This report covers a search among 14 crystals that contain manganese for a density of 5.793 g/cm³ within 0.300 g/cm³. Each candidate is calculated separately with SevenNet-0 in SevenNet 0.13.0.

Candidates and their known mean atomic masses:

| candidate | structure | mean atomic mass (u) |
|---|---|---|
| VMn | CsCl type | 53 |
| Mn4Co8Pb3Sb | Pm-3m | 90 |
| MnFeCoPt | Pmmm | 91 |
| KMnP | P4/nmm | 42 |
| MnN | wurtzite | 34 |
| MgMnGe | P4/nmm | 51 |
| Mn3Ir | P6_3/mmc | 89 |
| Mn3CdTe4 | R3m | 98 |
| Mn2O3 | Ia-3 | 32 |
| ZrVMnOs | F-43m | 97 |
| MnAlSi | P4/nmm | 37 |
| TaMnFe4 | P6_3mc | 77 |
| KMnCuN2 | P-4m2 | 37 |
| MnNiPdPt | Pmmm | 104 |

For crystals that contain manganese, earlier results link a higher mean atomic mass to a mostly higher density. The next candidate is chosen on that basis.

First candidate: Mn4Co8Pb3Sb. Calculated density: 10.631 g/cm³.

Since the result is above target, VMn is chosen for its lower mean atomic mass of 53 u. It gives 7.383 g/cm³.

A straight line through the two latest points meets the target near a mean atomic mass of 35 u, so MnN (34 u) is chosen. Result: 5.751 g/cm³.

The search ends here with this crystal. Total: three runs.